The task is to find the pressure at which KBrO3 (R3m) has a volume per atom of 15.66 Å³, to within 0.10 Å³. The calculations use r2SCAN in GPAW 26.7.0. The choice of settings is limited to 0, 1.5, 3 and 4.5 GPa.

The first run, at 0 GPa, gives 16.94 Å³.

It is known that pressure lowers the volume per atom. The value so far is too high, so the next run uses 3 GPa, with a result of 15.37 Å³.

The results at 0 GPa and 3 GPa lie on either side of the target. The run at 1.5 GPa, between them, yields 16.00 Å³.

The target of 15.66 Å³ falls between the results for 1.5 GPa and 3 GPa. These are neighbouring settings, and no setting between them is available. Neither result is close enough. The nearest is 3 GPa, with 15.37 Å³, and a straight line between the two results reaches the target at roughly 2.3 GPa.